## Searching films that contain germanium for a given ionisation energy

Here the goal is an ionisation energy of 4.162 eV, to within 0.060 eV, among 8 films that contain germanium. I did the calculations one by one with PBE in VASP.

Earlier calculations give the band gap of each candidate, listed in the table below.

```json
[
  {"candidate": "GeTe(100)", "crystal structure": "Pnma", "film": "6.0 Å", "band gap (eV)": 0.846},
  {"candidate": "GeSnTeS(11-20)", "crystal structure": "R3m", "film": "4.2 Å", "band gap (eV)": 1.060},
  {"candidate": "CaGaGeH(11-20)", "crystal structure": "P3m1", "film": "4.2 Å", "band gap (eV)": 0.556},
  {"candidate": "Al4GeO8(001)", "crystal structure": "C2/m", "film": "22.9 Å", "band gap (eV)": 1.948},
  {"candidate": "Si2Ge3Sn(100)", "crystal structure": "I-4m2", "film": "6.1 Å, H-capped", "band gap (eV)": 1.036},
  {"candidate": "Ge15As2N18(0001)", "crystal structure": "–", "film": "8 Å, As at the surface", "band gap (eV)": 0.916},
  {"candidate": "SiGe2Sn(110)", "crystal structure": "I-42d", "film": "8.3 Å, H-capped", "band gap (eV)": 1.006},
  {"candidate": "Ge4Se5S3(100)", "crystal structure": "C2", "film": "15.3 Å", "band gap (eV)": 1.403}
]
```

Earlier results for films that contain germanium suggest that the ionisation energy is mostly higher when the band gap is larger. That guided my choice. The first run, on Ge4Se5S3(100), gives 5.745 eV. Since the value is too high, the next choice is CaGaGeH(11-20), whose band gap is smaller at 0.556 eV. The result is 4.064 eV. That is too low. The next candidate has a larger band gap. It is Ge15As2N18(0001), at 0.916 eV, and it gives 5.506 eV. With the value too high, the next candidate is GeTe(100), with a smaller band gap (0.846 eV). It yields 4.195 eV. This is the one, and the search ends here.